Which biaxial strain in the (001) plane gives Ba2HfTiO6 (P4/mmm) the volume per atom I wanted

At what biaxial strain in the (001) plane does Ba2HfTiO6 (P4/mmm) reach a volume per atom of 14.107 Å³, within 0.020 Å³? I worked it out with PBE calculations in VASP 6.6.1. Keep in mind that I can only compute at -0.75, 0, +0.75 and +1.5 %.

At 0 % the first calculation gives 13.970 Å³.

At this point the value is too low. Since stretching a crystal usually gives it more volume, I moved to +0.75 %, which gave 14.117 Å³. That falls inside the tolerance, and the search took two runs in total.